## A target effective electron mass among crystals of four elements

Here we have 15 crystals of four elements, and we want the one whose effective electron mass is 0.263 mₑ, give or take 0.050 mₑ. The effective electron mass of each candidate gets calculated with r2SCAN in GPAW, one after the other. Before any of these calculations, the crystal structures had been relaxed with PBEsol, which is another method. So we start from what earlier calculations give for the minimum direct gap of each candidate:

| candidate | structure | minimum direct gap (eV) |
|---|---|---|
| KNa2BiF6 | Fm-3m | 4.233 |
| AlBAsN | P3m1 | 0.795 |
| Y2GaBN4 | Pm | 2.275 |
| ZrTiPb2O6 | R3m | 3.135 |
| ZnGeSeC | I2_12_12_1 | 1.108 |
| Mg3Zn2CdSe6 | P3m1 | 1.882 |
| MgFePbH6 | F-43m | 1.153 |
| Rb2Ca2BrCl5 | Cmmm | 5.484 |
| Y3Sc2InN6 | P2/m | 0.965 |
| SrLi4Se2Cl2 | P4/mmm | 3.413 |
| NaTi2BiO6 | P4/mmm | 2.790 |
| CuCNO | R3m | 2.422 |
| HfTiPb2O6 | R3m | 3.108 |
| AlB2PN2 | I-4m2 | 1.488 |
| Zn2CdTeS2 | P3m1 | 0.720 |

So for crystals of four elements, earlier results say the minimum direct gap and the effective electron mass mostly rise together. A larger minimum direct gap tends to mean a larger effective electron mass, and we pick on that basis. We start with MgFePbH6, whose effective electron mass comes out as 0.854 mₑ. That is too high, so a crystal with a smaller minimum direct gap comes next: AlBAsN, with a minimum direct gap of 0.795 eV. It gives 0.261 mₑ. This is the crystal that meets 0.263 mₑ, and we stop.